Using EAM in LAMMPS, I search for the share of Co replaced by Ni at which the mean nearest-neighbour distance of Ta2Co (I4/mcm) equals 2.5765 Å, within 0.0004 Å. For this question, I am limited to 0, 25, 50, 75 and 100 %.

The first run, at 100 %, gives 2.5659 Å. My first run used a setting at the end of the range, and its value came out too low. Only settings on one side remain, so I try 50 % next, which gives 2.5753 Å. The last step went the right way but not far enough, so I go further, to 0 %. It gives 2.5845 Å. With the target caught between 0 % and 50 %, the next run is at 25 %, which gives 2.5762 Å. With this I have reached 2.5765 Å within the tolerance, after four runs in all.